Which of the crystals of three elements comes closest to the wanted Drude plasma energy

We want to find, among 9 crystals of three elements, one whose Drude plasma energy is 1.929 eV to within 0.100 eV. Each candidate is calculated in turn with PBEsol in the unnamed plane-wave code. For each candidate, the Fermi velocity is known from earlier work, and the table below summarises it.

| candidate | structure | mean Fermi velocity (×10⁵ m/s) |
|---|---|---|
| SrAlSi | P-6m2 | 5.8 |
| CuIrW2 | Pmm2 | 4.0 |
| ZrHfC | R3m | 3.9 |
| TiTaCu2 | Pmmm | 4.0 |
| Cu2AgPt | P4mm | 8.0 |
| TiWN2 | P-6m2 | 2.4 |
| InCuPd2 | I4/mmm | 10.2 |
| HfVB2 | P4/mmm | 6.2 |
| TiAl2Rh | P3m1 | 2.1 |

Among crystals of three elements, a higher Fermi velocity has mostly gone together with a higher Drude plasma energy in earlier results. We use this to choose the next candidate.

The search begins with SrAlSi, at 4.038 eV. That is too high, so a crystal with a lower Fermi velocity is next: TiWN2, whose Fermi velocity is 2.4 ×10⁵ m/s. It gives 1.945 eV. That matches the target of 1.929 eV closely enough, and this crystal is the one the search was after.